Among 8 crystals of space group P-3m1 that contain bromine, a crystal with a band gap of 4.291 eV (tolerance 0.090 eV) was sought. Each candidate was calculated in turn with PBEsol in Quantum ESPRESSO. Earlier calculations had given the following values of mean nearest-neighbour distance for the candidates.

| candidate | mean nearest-neighbour distance (Å) |
|---|---|
| KAgBr2 | 2.9591 |
| RbAgBr2 | 3.0021 |
| Li6Br3N | 2.3307 |
| Li2CuBr3 | 2.6669 |
| CsKBr2 | 3.3760 |
| KTlBr2 | 3.2704 |
| Rb2CuSbBr6 | 2.9124 |
| CsRbBr2 | 3.4790 |

For crystals of space group P-3m1 that contain bromine, earlier results indicated that the band gap was mostly larger where the mean nearest-neighbour distance was larger. The search made use of this.

The first candidate was Li6Br3N, with a band gap of 2.015 eV. Too low. The next candidate, RbAgBr2, had a larger mean nearest-neighbour distance (3.0021 Å) and gave 2.065 eV. To bring the value up, a larger mean nearest-neighbour distance was needed. CsRbBr2, at 3.4790 Å, was calculated and returned 4.244 eV. This crystal satisfied the criterion, and the search was closed.